For MgZnO2 (R-3m), the minimum direct gap is to reach 4.474 eV, within 0.010 eV. The strain along [0001] under uniaxial stress needed for this is found with G0W0@PBE calculations in VASP 6.6.1. Before these calculations, the structures were relaxed with PBE. The calculations cover only the settings -1.2, 0, +1.2 and +2.4 %.

The search starts at 0 %. This gives 4.583 eV. The value is too high. The direction is not yet known. A second run at -1.2 % gives 4.657 eV. Moving this way made the value worse. So +2.4 %, on the other side, is tried next. It gives 4.357 eV. A straight line through the last two runs reaches the target at about +1.0 %. The nearest setting available is +1.2 %. It gives 4.474 eV. This is within the tolerance. The search ends here.

The table that follows summarises the runs. Their order is the order of calculation.

| strain (%) | minimum direct gap (eV) |
|---|---|
| 0 | 4.583 |
| -1.2 | 4.657 |
| 2.4 | 4.357 |
| 1.2 | 4.474 |